Our target is a density of 3.73 g/cm³ for AlGaInP3 (P3m1), within 0.01 g/cm³. We vary the biaxial strain in the (11-20) plane and calculate each setting with PET-OMAD-S in UPET. Runs are available at 0, +0.75, +1.5 and +2.25 % and at no other setting, so the answer must be one of these.

We begin at 0 %, which gives 3.84 g/cm³. The value so far is too high. Since stretching a crystal usually lowers its density, we move to +0.75 %, which gives 3.80 g/cm³.

A straight line through the last two runs reaches the target at about +2.06 %. The nearest available setting is +2.25 %, which gives 3.73 g/cm³. This is within the tolerance, so the search stops here.